Which of 11 crystals that contain cadmium has an effective hole mass of 0.453 mₑ, within 0.010 mₑ? We answer this by calculating the effective hole mass of one candidate after another with PBE in VASP. Values of band gap for all candidates, known from earlier calculations, are collected in the table below.

| candidate | band gap (eV) |
|---|---|
| MgCd3Se2S2 (P-42m) | 1.180 |
| MgCd2HgSe4 (Amm2) | 0.318 |
| Mg3Zn2CdHg2Te8 (C2) | 0.915 |
| MgCd3S4 (P-43m) | 1.571 |
| MgZn2Cd2Te5 (R3m) | 0.777 |
| Ca2ZnCdO4 (Pm) | 1.511 |
| Mg2ZnCd3Te6 (C222) | 1.172 |
| Al2CdTe4 (spinel) | 0.582 |
| MgZnCd2Se4 (Pm) | 0.998 |
| Mg2CdHgTe4 (Cm) | 0.888 |
| Cd8TeSe6S (F-43m) | 0.371 |

Among crystals that contain cadmium, a larger band gap mostly goes with a larger effective hole mass, according to earlier results. The search uses this trend.

1. The first candidate is Mg2ZnCd3Te6, with a calculated effective hole mass of 0.250 mₑ.
2. The value is too low. We therefore turn to Ca2ZnCdO4, whose band gap is larger at 1.511 eV, and obtain 1.352 mₑ.
3. Linear estimation from the last two results points to a band gap of about 1.234 eV. We take MgCd3Se2S2, whose band gap of 1.180 eV is the closest available, and obtain 0.340 mₑ.

The results indicate that the wanted crystal should have a band gap between 1.180 eV and 1.511 eV, in line with the rule used to select candidates. None of the candidates not yet computed lies in this range. The closest value obtained was 0.340 mₑ, for MgCd3Se2S2, with 0.453 mₑ as the target. The search comprised three runs in total.